# YSc2InO6 (R3): minimum direct gap against biaxial strain in the (0001) plane

For YSc2InO6 (R3), the minimum direct gap is to be brought to 3.646 eV within 0.010 eV by choosing the biaxial strain in the (0001) plane. Runs use PBEsol in GPAW 26.7.0. The structures had been relaxed beforehand with r2SCAN. The available settings are 0, +0.5, +1 and +1.5 %, and no others.

The search begins at +1.5 %, which gives 3.378 eV. Since the first run sat at the edge of the available settings and its value was too low, the remaining settings all lie on one side. Of these, +1 % is tried next and gives 3.486 eV. Closer, but not there yet. Going on to +0.5 % gives 3.582 eV. On a linear estimate the target lies at about +0.17 %. The nearest setting that can be used is 0 %. It gives 3.648 eV. That is within the tolerance, so the search ends here.